At which share of Bi replaced by Y does the volume per atom of BiCl3 (ReO3 type) reach 38.52 Å³, within 0.20 Å³? I answer this question with LDA calculations in SIESTA. I can only run the calculation at the following settings: 0, 25, 50 and 75 %.

My first run is at 50 %. The result is 36.36 Å³. That is too low, and a single run does not tell me which way to go, so I make a second run at 25 %. It gives 37.49 Å³.

A linear estimate based on the last two runs gives about 2 %. Since 0 % is the nearest setting available, I run it and find 38.56 Å³. The result is close enough to the target, so I end the search after three runs.